Matching a desired band gap within crystals with the cubic perovskite structure

Among 10 crystals with the cubic perovskite structure, the one with a band gap of 4.36 eV, within 0.20 eV, was sought. The band gap was calculated for one candidate at a time with r2SCAN+SOC in the unnamed code.

The candidates are listed below together with their known mean atomic mass.

| candidate | mean atomic mass (u) |
|---|---|
| BaZrO3 | 55.31 |
| CsPbCl3 | 89.29 |
| CsPbI3 | 144.16 |
| SrHfO3 | 62.82 |
| TlCdF3 | 74.76 |
| CsHgCl3 | 87.97 |
| CsSnI3 | 126.46 |
| CsCaF3 | 46.00 |
| CsCdF3 | 60.46 |
| LaAlO3 | 42.78 |

Among crystals with the cubic perovskite structure, a higher mean atomic mass has been found in earlier results to go mostly with a smaller band gap, and the choice of candidates was guided accordingly.

The first candidate is CsPbI3, whose band gap was calculated as 0.33 eV. Too low a result led to the choice of a crystal with a lower mean atomic mass, namely CsPbCl3 (89.29 u), which yielded 1.01 eV. As the value fell short of the target, CsCaF3, whose mean atomic mass is lower at 46.00 u, was calculated next and gave 8.01 eV. A straight line through the last two results places the target at a mean atomic mass of about 68.57 u. Of the remaining candidates, SrHfO3 comes nearest (62.82 u), and it gave 4.29 eV. The search was accordingly concluded, this crystal being the one that was looked for.